## Tuning the formation energy of SnH5CI3N2 (Amm2) by share of I replaced by Br

This section locates, by LDA calculations in GPAW 26.7.0, the share of I replaced by Br for which the formation energy of SnH5CI3N2 (Amm2) equals −0.66 eV/atom within 0.01 eV/atom. Calculations are available only at 0, 33.3, 66.7 and 100 %.

A first run at 33.3 % returns −0.61 eV/atom.
The value is too high. One run cannot indicate the direction, so we add a second run at 66.7 %, which gives −0.62 eV/atom.
The change went the right way but fell short. Continuing to 100 % gives −0.66 eV/atom.
The result meets the target of −0.66 eV/atom within the tolerance, ending the search after three runs.